Problem: which of 13 crystals of space group I4/mmm has a formation energy of -0.48 eV/atom, to within 0.10 eV/atom? We calculate the formation energy with r2SCAN in the unnamed code, one candidate at a time. The mean atomic mass is already known for every candidate and is listed below.

```
candidate,mean atomic mass (u)
Li3SbO4,25.8
ZnBi2,161.1
Ti3Ru2,69.1
AlCu3Pt4,124.7
Cs2Pb2IBr5,120.7
AlGa3P2N2,40.8
Au2Pd,166.8
NbPt8,183.7
Ba2Zn3As2O2,72.5
Al2Mo,50.0
Ba2SrCaTi4O12,39.3
Ni3Pt5Si8Ge8,81.5
BaSrCa2Ti4O12,34.4
```

Previous results for crystals of space group I4/mmm indicate that the formation energy is mostly higher when the mean atomic mass is higher. That helps us choose among the candidates.

For Ba2Zn3As2O2, the first crystal we calculate, the formation energy is -1.47 eV/atom. The result is below target, so Cs2Pb2IBr5, with a higher mean atomic mass of 120.7 u, is next. It gives -1.54 eV/atom. This is a step in the wrong direction: Cs2Pb2IBr5 moved away from the target even though the mean atomic mass suggested otherwise. We carry on. With the value too low, the next choice is ZnBi2, which has a higher mean atomic mass of 161.1 u and gives 0.22 eV/atom. The value exceeds the target. Next is AlCu3Pt4, with a lower mean atomic mass, namely 124.7 u. The calculation gives -0.48 eV/atom. So this is the crystal we were looking for.